**Density among crystals of space group C2/m**

The aim is to identify, among 15 crystals of space group C2/m, a crystal with a density within 0.4 g/cm³ of 7.1 g/cm³. The density is obtained with r2SCAN in VASP 6.6.1 for a single candidate at a time.

The following table gives the mean atomic mass of every candidate, which is available beforehand:

```
candidate	mean atomic mass (u)
ZrHfTiN3	59.9
Mg3ZnS4	33.3
Cu3Pt	96.4
MgH4Cl2O2	14.6
Hg2Pb3Se5	141.8
Nb4W2C3	86.1
Cd4Te3Se	113.9
NbAsP	66.3
Ta5Ag3	153.5
Sn6Te2SeS3	95.2
Na6CdSn2	54.2
LiVPO5	21.1
Ge3SnTe4	105.9
ZrTaCo4Si4	62.0
ScIn2BN4	42.7
```

Among crystals of space group C2/m, a higher mean atomic mass has generally gone together with a higher density in earlier results, and the search makes use of this. For Sn6Te2SeS3, the first candidate, the calculation yields 5.7 g/cm³. This is too low, so a crystal with a higher mean atomic mass is taken next: Cd4Te3Se, whose mean atomic mass is 113.9 u. It gives 7.0 g/cm³. Since this result is within the tolerance, the crystal in question is the one looked for.